**Searching crystals that contain molybdenum for a target density**

We searched 13 crystals that contain molybdenum for a density of 7.7 g/cm³ within 0.3 g/cm³, calculating one candidate at a time with PBEsol in the unnamed plane-wave code. Candidates and their mean atomic mass, known beforehand:

```
candidate   structure  mean atomic mass (u)
TaMo           P4/mmm                   138
TaWMo2As4        Pmm2                   107
NbMo2          I4/mmm                    95
Nb2Fe3Mo         R-3m                    75
ZrMo2CN2         P3m1                    54
Mo2F5            C2/c                    41
Zr3AlMo2N6       P3m1                    48
MgMnMo2N4       P-3m1                    41
NbAl6Mo          Cmmm                    44
MoSiGe         P4/nmm                    66
WMo2            P-3m1                   125
IrMo3           Pm-3n                   120
Hf3Al2MoN2       P3m1                    89
```

Earlier results for crystals that contain molybdenum show that those with a higher mean atomic mass mostly have a higher density, which guides the choice.

The first candidate is TaWMo2As4, with a density of 11.0 g/cm³.

Since the value is too high, we pick Nb2Fe3Mo with its lower mean atomic mass (75 u) and obtain 9.3 g/cm³.

The last two results, joined by a straight line, suggest a mean atomic mass of roughly 45 u. The remaining candidate nearest to it, NbAl6Mo at 44 u, yields 4.8 g/cm³.

From a straight line through the last two points, the mean atomic mass should be near 64 u. We choose MoSiGe, with 66 u, and obtain 7.7 g/cm³.

After four runs, MoSiGe gives 7.7 g/cm³ and meets the target of 7.7 g/cm³.